At which share of Te replaced by S does the lattice parameter a of BeTe (zinc blende) reach 5.60 Å, within 0.04 Å? To answer this, we ran PBEsol calculations in VASP 6.6.1. Keep in mind that results exist only at 0, 25, 50, 75 and 100 %.

At 50 %, the first result is 5.23 Å. That is too low, and one run doesn't show which way to go, so a second run follows at 75 %. It gives 5.04 Å. Drawing a straight line through the last two results puts the target near 1 %. The nearest setting we can use is 0 %, with a result of 5.61 Å. That counts as a match for the target, and the search ends here after three runs.